I am looking for a crystal among 10 aluminium-doped crystals whose substitution energy is 3.465 eV, within 0.200 eV. Each candidate is calculated in turn with PET-OMat-S in UPET 0.3.1. Earlier calculations provide the change in volume per atom for all candidates, listed here.

| candidate | crystal structure | defect | change in volume (%) |
|---|---|---|---|
| Si8GeSn | R3m | Al-doped, cell of 40 atoms | −0.96 |
| Si5GeSn2 | R3m | Al-doped, cell of 32 atoms | 0.78 |
| W3Si5Ge | Fmm2 | Al-doped, cell of 27 atoms | 0.53 |
| LaB6 | Pm-3m | Al-doped, cell of 28 atoms | 5.63 |
| La2Ti2O7 | Fd-3m | Al-doped, cell of 44 atoms | −0.45 |
| SiGeSnN4 | Imma | Al-doped, cell of 28 atoms | −0.07 |
| Mg2SiSnN4 | I-4 | Al-doped, cell of 32 atoms | −1.93 |
| Si3Ge | P3m1 | Al-doped, −1.5% biaxial strain in the (0001) plane, cell of 36 atoms | 0.36 |
| FeNiAs4 | R-3m | Al-doped, cell of 24 atoms | 3.86 |
| TaSiC2 | P6_3mc | Al-doped, cell of 32 atoms | 1.11 |

Earlier results for aluminium-doped crystals show that those with a larger change in volume per atom mostly have a higher substitution energy. This guides the choice of the next candidate. The calculation for Al-doped TaSiC2, the first candidate, gives −0.190 eV. Below target. The next choice is Al-doped LaB6, with a larger change in volume per atom of 5.63 %, giving 3.550 eV. The search is complete after two runs, since this crystal is the one that was looked for.